For Cd2TeSe (R3m), the share of Te replaced by S giving a volume per atom of 31.801 Å³ within 0.300 Å³ is sought through PBE calculations in the unnamed code. We considered exclusively the values 0, 25, 50, 75 and 100 %.

The first run, at 50 %, gives 30.310 Å³.
This is too low, and one run does not indicate the direction, so a second run at 100 % follows. It gives 27.835 Å³.
A straight line through the last two runs reaches the target near 20 %. The nearest available setting, 25 %, gives 31.601 Å³.
Since this matches the target of 31.801 Å³ within the tolerance, no further runs are needed.